## Finding the strain along [100] under uniaxial stress that gives Ta3Nb3Ga2 (Pmm2) the volume per atom we want

Here is how I looked for the strain along [100] under uniaxial stress that brings the volume per atom of Ta3Nb3Ga2 (Pmm2) to 16.607 Å³, within 0.010 Å³. All runs used PBEsol in VASP 6.6.1. Keep in mind that the calculations can only be done at -3, -2, -1 and 0 %.

The first run, at 0 %, gave 16.825 Å³.

With the current value too high, and given that stretching a crystal usually gives it more volume, the sensible next step was -2 %. It produced 16.687 Å³.

Drawing a straight line through the last two results puts the target near -3.2 %, so I went to the closest setting, -3 %, and got 16.608 Å³.

This lands close enough to the target of 16.607 Å³, and the search ended after three runs.